To identify which of 9 crystals of space group P4/mmm reaches a band gap of 7.95 eV within 0.30 eV, the band gap is calculated candidate by candidate with HSE06 as implemented in VASP 6.6.1.

The table below lists the known mean atomic mass of each candidate.

```
candidate  mean atomic mass (u)
CuAu                     130.26
Sn2TeS                    99.27
KScS2                     37.04
Ga2AsP                    61.34
Li2ClF                    17.08
Sr2SO                     55.82
Mg2ZrSi2                  39.20
GaAs                      72.32
Li2BrF                    28.20
```

For crystals of space group P4/mmm, it is known from earlier results that the band gap is mostly smaller where the mean atomic mass is higher. This relation served as a guide in the search. For Sn2TeS, the first crystal calculated, the band gap comes out as 0.37 eV. The value is too low, and Li2ClF, having a lower mean atomic mass of 17.08 u, is therefore examined. It gives 8.06 eV. The target of 7.95 eV is reached within the tolerance, and the search was completed after two runs with this crystal.